### Screening crystals of space group R-3m for a target Debye temperature

Which of 11 crystals of space group R-3m has a Debye temperature of 764.93 K, within 20.00 K? The Debye temperature is calculated with PET-OMAD-S in UPET for one candidate at a time.

Earlier calculations give the following values of volume per atom for the candidates.

```
candidate   volume per atom (Å³)
Sc2GaIn2N5                11.355
TaNbAs2                   17.814
ScAl2InN4                 10.054
HfV2B6                     8.423
CoPtO2                    10.069
ZnGeN2                     9.467
B6Bi                      10.577
Na4TlBrCl4                24.630
Ba2NCl                    27.000
Mg8Te3Se4S                21.934
BaGeF6                    13.798
```

Guide for the choice: in earlier results on crystals of space group R-3m, those with a larger volume per atom mostly had a lower Debye temperature.

1. The search begins with TaNbAs2, which gives 250.73 K.
2. That is too low. Next comes a crystal with a smaller volume per atom: HfV2B6, at 8.423 Å³. It gives 871.48 K.
3. By a linear estimate from the last two results, the target lies at about 10.035 Å³ in volume per atom. Next is ScAl2InN4 (10.054 Å³): 767.55 K.

This crystal is the one sought. Search complete.